Screening crystals of space group R3 for a target band gap

Among 10 crystals of space group R3, the aim is a band gap of 2.9 eV within 0.1 eV. Candidates are calculated one after another with PBE in FLEUR MaX-R8.1. Before these calculations, all structures had been relaxed with PBEsol.

The mean atomic mass, already known, is listed for each candidate below.

```json
[
  {"candidate": "Ru4Si3Ge", "mean atomic mass (u)": 70.1},
  {"candidate": "ScGa2InO6", "mean atomic mass (u)": 39.5},
  {"candidate": "Ni3PtGe4", "mean atomic mass (u)": 82.7},
  {"candidate": "YScO3", "mean atomic mass (u)": 36.4},
  {"candidate": "AlGaIn2S6", "mean atomic mass (u)": 51.9},
  {"candidate": "Fe4Si3Pb", "mean atomic mass (u)": 64.4},
  {"candidate": "TaWMoP3", "mean atomic mass (u)": 92.3},
  {"candidate": "Fe3RuSn4", "mean atomic mass (u)": 92.9},
  {"candidate": "Li2NbBiO6", "mean atomic mass (u)": 41.2},
  {"candidate": "Hf2CdCuO6", "mean atomic mass (u)": 62.9}
]
```

Earlier results for crystals of space group R3 show that those with a higher mean atomic mass mostly have a smaller band gap. This guides the choice of candidates. For Hf2CdCuO6, the first candidate, the result is 0.0 eV. Too low. Moving to a lower mean atomic mass, the next choice is YScO3 (36.4 u), which yields 4.4 eV. Linear estimate from the last two results: a mean atomic mass of about 45.4 u. Nearest among those left is Li2NbBiO6 with 41.2 u. Its result is 1.5 eV. From a linear estimate through the last two results, the target lies near a mean atomic mass of 38.9 u. The closest remaining candidate is ScGa2InO6, at 39.5 u, which gives 2.9 eV. This is the crystal that was looked for, and the search ends here.